At which strain along [001] under uniaxial stress does the density of SiGeSn2O8 (Cmmm) reach 6.080 g/cm³, within 0.005 g/cm³? We answer this with MACE-MPA-0 calculations in MACE 0.3.16. For this question, the workflow performs runs at -2.4, -1.2, 0, +1.2 and +2.4 % and at no intermediate setting.

The first run, at 0 %, gives 6.058 g/cm³.

The current result is too low, and stretching a crystal usually lowers its density. The next run therefore uses -1.2 % and yields 6.083 g/cm³.

The target of 6.080 g/cm³ is met within the tolerance, so no further run is needed.